**Screening crystals that contain iodine for a given elastic constant C11**

Which of 10 crystals that contain iodine has an elastic constant C11 of 37.05 GPa, within 0.50 GPa? We compute the elastic constant C11 one candidate at a time with PBE+D3 in CP2K 2026.2.

From earlier calculations, the candidates have the following formation energies:

| candidate | formation energy (eV/atom) |
|---|---|
| Cs2IBr (P4/mmm) | -1.9757 |
| Li4PbSe2I2 (P4/mmm) | -1.1027 |
| NaLaPI (P4/mmm) | -1.3850 |
| CaLi4Se2I2 (P4/mmm) | -1.4512 |
| Ag2PbAsI (P3m1) | -0.1587 |
| SrLi4Se2I2 (P4/mmm) | -1.4594 |
| CuAg3I4 (P-43m) | -0.3770 |
| Al2GePbI2 (P3m1) | -0.2441 |
| K2IBr (P4/mmm) | -1.8678 |
| BaLi4Se2I2 (P4/mmm) | -1.4455 |

The choice is guided by earlier results for crystals that contain iodine: where the formation energy is higher, the elastic constant C11 is mostly higher.

1. The first candidate is SrLi4Se2I2, with an elastic constant C11 of 43.07 GPa.
2. Above the target, hence K2IBr next, whose formation energy of -1.8678 eV/atom is lower. Result: 36.84 GPa.

That is within tolerance. This crystal is the one looked for, and the search ends.